Target: a density of 6.840 g/cm³ for CuBiTeSe (Pmc2_1), within 0.010 g/cm³. Setting varied: biaxial strain in the (100) plane. Each run is calculated with PET-OMat-S in UPET. The set of permitted settings is limited to 0, +1, +2 and +3 %.

At 0 %, the first run yields 6.941 g/cm³. +1 % is chosen next because the value is too high and stretching a crystal usually lowers its density. The calculation returns 6.835 g/cm³. The target of 6.840 g/cm³ is met within the tolerance after two runs.